Matching a set mean nearest-neighbour distance within a group of crystals of space group F-43m

Which of 12 crystals of space group F-43m has a mean nearest-neighbour distance of 2.884 Å, within 0.040 Å? The mean nearest-neighbour distance is calculated for one candidate at a time, with LDA in Quantum ESPRESSO 7.5. The mean atomic mass is already available for each candidate. It is shown in the table.

```
candidate   mean atomic mass (u)
LiCdPtSn                  108.28
SiGeO4                     27.45
CsKWF6                     52.20
NaLiZn3Te4                 81.83
ZnIn4CdO8                  54.65
CsKMoF6                    42.44
CsKCrF6                    37.55
ZrSiO4                     30.55
LiCdPdSn                   86.12
YInAg4                    105.87
Li2InAu                    81.42
TiAlWMo                    88.66
```

For crystals of space group F-43m, earlier results link a higher mean atomic mass with a larger mean nearest-neighbour distance in most cases. The choice of the next candidate followed this rule.

1. The search starts with CsKWF6. The result is 2.187 Å.
2. The result is too low. The next crystal, YInAg4, has a higher mean atomic mass of 105.87 u. It yields 2.862 Å.

This crystal is therefore the one sought.